Question: which of the 11 films with (110) faces has an electron affinity of 1.2 eV, within 0.1 eV? The electron affinity is calculated with rSCAN in GPAW 26.7.0, one candidate at a time. Before these calculations, the structures had been relaxed with PBEsol.

Earlier calculations give the following values of band gap for the candidates.

| candidate | crystal structure | film | band gap (eV) |
|---|---|---|---|
| Na2Te(110) | antifluorite | 10.2 Å | 2.555 |
| SiGe(110) | zinc blende | 13.7 Å, H-capped | 1.140 |
| GaCuSe2(110) | I-42d | 5.9 Å | 0.771 |
| CdTe(110) | zinc blende | 11.4 Å | 1.720 |
| AlP(110) | zinc blende | 11.6 Å | 1.558 |
| GaP(110) | zinc blende | 7.7 Å | 1.477 |
| LiH(110) | rock salt | 4.2 Å | 2.977 |
| LiCl(110) | rock salt | 12.6 Å | 5.816 |
| GeS2(110) | I-42d | 9.8 Å | 2.263 |
| Ge(110) | diamond | 6.0 Å, H-capped | 1.447 |
| ZnSnAs2(110) | I-42d | 4.1 Å | 1.087 |

In earlier results for films with (110) faces, the electron affinity is mostly smaller where the band gap is larger. This is used to select among the candidates. Run 1, Ge(110): 3.4 eV. Above the target, so the choice moves to a larger band gap. Na2Te(110) (2.555 eV) gives 2.4 eV. Too high, so a crystal with a larger band gap is next: LiH(110), with band gap 2.977 eV. It gives 1.2 eV. The target is 1.2 eV, and this crystal meets it. Total: three runs.